A volume per atom of 10.869 Å³, within 0.020 Å³, was sought for Sc2Ga2InN5 (R-3m) by varying the biaxial strain in the (0001) plane. All runs were performed with PET-MAD-S 1.6 in UPET 0.3.1. Only the values 0, +0.75, +1.5 and +2.25 % can be sampled in the calculations.

A first run was made at 0 % and gave 10.757 Å³. The result up to this point was too low. This, together with the fact that stretching a crystal usually gives it more volume, led to +1.5 % being calculated next, and 11.009 Å³ was obtained. According to a straight line through the two latest results, the target lies at about +0.67 %. At +0.75 %, the nearest possible setting, 10.882 Å³ was obtained. As this falls within the tolerance, no further settings were examined.

The runs described above are listed in the following table in the order in which they were performed.

```
strain (%),volume per atom (Å³)
0,10.757
1.5,11.009
0.75,10.882
```